**Finding the pressure that gives RuPbO3 (cubic perovskite) a chosen maximum atomic spin moment**

For RuPbO3 (cubic perovskite), the aim is a maximum atomic spin moment of 0.942 μB, within 0.020 μB. The pressure is varied, and each setting is calculated with RPBE in SIESTA 5.4.2. All calculations start from structures that had been relaxed with PBE. No settings other than 0, 2.5, 5, 7.5 and 10 GPa can be run.

The first setting tried is 0 GPa. It gives 1.288 μB. The first run used an extreme setting, and its value was too high. Only settings on one side therefore remain. The next run uses 2.5 GPa. It gives 1.179 μB.

The last two runs define a straight line that meets the target at roughly 7.9 GPa. The setting 7.5 GPa lies closest to this. It gives 1.044 μB. Fitting a straight line through the last two runs suggests about 11.3 GPa. At 10 GPa, the nearest available setting, the value is 0.954 μB. The target of 0.942 μB is thus met within the tolerance. The search ends after four runs.